Using PBE in VASP, we go through 14 crystals that contain barium one by one, looking for a formation energy of -2.055 eV/atom within 0.100 eV/atom. The following table gives the known mean atomic mass of each candidate.

| candidate | mean atomic mass (u) |
|---|---|
| BaGeSO2 (P4/mmm) | 54.80 |
| BaSr2Ti2SnO9 (P3m1) | 44.73 |
| Ba2Cr2CuP4 (Ibam) | 62.90 |
| BaNiSbF (P4/nmm) | 84.20 |
| BaAl2Si2 (Pnma) | 49.49 |
| Ba2AgAuP2 (P-6m2) | 106.91 |
| Ba2TiRuO6 (C2/m) | 51.96 |
| Ba6SiGeI4 (Fdd2) | 119.36 |
| Ba3Al3SiGe2 (R32) | 74.03 |
| Ba2NdIn (Heusler) | 133.43 |
| BaSrCuO3 (C2/m) | 56.08 |
| Ba2In2O5 (Ima2) | 64.92 |
| Ba2WMoO8 (I-4) | 56.87 |
| Ba2SrTi3O9 (P3m1) | 43.32 |

Past results for crystals that contain barium point the way: a higher mean atomic mass has mostly come with a higher formation energy, and the choice follows from that.

The search begins with Ba2AgAuP2. Its formation energy is -0.817 eV/atom.

The result is too high, so the next mean atomic mass should be lower. Ba2In2O5 has 64.92 u. It gives -2.045 eV/atom.

This crystal meets the requirement, which finishes the search after two runs.